We looked for the strain along [100] under uniaxial stress at which ScAlIn2N4 (Cm) has a uniaxial stress of -1.69 GPa, to within 0.30 GPa, using AM05 in VASP 6.6.1. Runs were only possible at -2, -1, +1 and +2 %.

The search began at -2 %. The result was -3.37 GPa. Because more stretching needs more tensile stress and the last result was too low, the next setting followed directly: +1 %. Its run gave 1.66 GPa. The last two runs, joined by a straight line, pointed to about -1.0 %. The next run was at -1 %, the nearest available setting, and gave -1.68 GPa. This was close enough to -1.69 GPa, which ended the search after three runs.